We look for a crystal with a minimum direct gap of 5.068 eV, allowing 0.100 eV. There are 11 candidates, all crystals of three elements. The calculations use PBE+D3(BJ) in Quantum ESPRESSO, one candidate at a time. Each candidate's mean atomic mass is known in advance. It is given below.

```
candidate,mean atomic mass (u)
BiClO (P4/nmm),87
LiBiCl4 (C2/m),60
ZnCd3Se4 (I-42m),90
ZnPbSe2 (P-6m2),108
Sn2Se3S (P-3m1),84
CaMgCl4 (C2/m),34
BiTeI (P3m1),154
LiLaBr4 (R-3m),78
AlAgCl4 (C2/m),46
MgZnI4 (P2/m),100
Ga2SeS (P3m1),63
```

Earlier results for crystals of three elements help here. In these, the minimum direct gap is mostly smaller when the mean atomic mass is higher.

The calculation for LiLaBr4 comes first. It gives a minimum direct gap of 1.993 eV. Below the target. The next candidate, CaMgCl4, has a lower mean atomic mass of 34 u. It gives 5.064 eV. The result meets 5.068 eV. This is the crystal we sought, found after two runs.